Which of these 12 crystals that contain niobium has a density of 5.9 g/cm³, give or take 0.1 g/cm³? We go through them one by one, computing the density with PET-MAD-S 1.6+D3(BJ) in UPET.

We already know the mean atomic mass of all the candidates:

| candidate | mean atomic mass (u) |
|---|---|
| Ba2YNbO6 (Fm-3m) | 55 |
| Y2TaNbO8 (C222) | 48 |
| NaLiNb2O6 (R3) | 31 |
| Cs2NbW2SbO12 (C2/m) | 58 |
| AgNbO3 (Fd-3m) | 50 |
| NbO2 (I4_1/a) | 42 |
| TaNbSb2 (Imm2) | 129 |
| Li6NbAsO8 (P2) | 21 |
| TaNbO5 (Pmn2_1) | 51 |
| TaNbO5 (I4mm) | 51 |
| TaNb3P4 (C2) | 73 |
| TaNbO5 (Pmm2) | 51 |

We lean on earlier results for crystals that contain niobium here, which show that those with a higher mean atomic mass mostly also have a higher density.

1. First up is TaNbSb2, which gives 10.2 g/cm³.
2. The value lies above the target. A crystal with a lower mean atomic mass should help, so Ba2YNbO6 (55 u) is next, giving 6.1 g/cm³.
3. The result is too high, so a crystal with a lower mean atomic mass comes next: TaNbO5 (Pmn2_1), with a mean atomic mass of 51 u. It gives 6.1 g/cm³.
4. We're above the target, so we pick Y2TaNbO8, whose mean atomic mass of 48 u is lower. That gives 5.5 g/cm³.
5. The value is too low. The next choice is therefore AgNbO3, which has a higher mean atomic mass of 50 u, and its result is 5.9 g/cm³.

So the search stops here, since this crystal is the one we were after, found after five runs.